The task is to identify, among 11 crystals that contain lead, a crystal whose minimum direct gap equals 1.816 eV within 0.090 eV. Calculations are performed with PBE in VASP 6.6.1 for one candidate at a time. The table below gives, for each candidate, the volume per atom obtained in earlier calculations.

| candidate | volume per atom (Å³) |
|---|---|
| CsPbI2Cl (P4/mmm) | 47.3 |
| ZnPbSe2 (P3m1) | 30.9 |
| CsRbPb2Br6 (P4/mmm) | 43.2 |
| MgSn2PbO6 (R3) | 13.4 |
| SrHf2PbO6 (Amm2) | 14.4 |
| SiPbB2O6 (R-3) | 10.7 |
| Sc2PbS4 (Pnma) | 21.9 |
| CaTi2PbO6 (I-42m) | 12.0 |
| Si3Pb2C5 (C2) | 13.2 |
| LaTaPb2O6 (R3) | 16.2 |
| SnPbTeS (C2/m) | 29.9 |

The choice of candidate follows a trend seen in earlier results for crystals that contain lead: where the volume per atom is larger, the minimum direct gap is mostly smaller.

For SiPbB2O6, with which the search opens, the result is 4.658 eV. This is too high, so the next candidate should have a larger volume per atom. We choose CsRbPb2Br6, whose volume per atom is 43.2 Å³, and obtain 1.782 eV. Since the value falls inside the tolerance, the search ends here with this crystal as the one sought.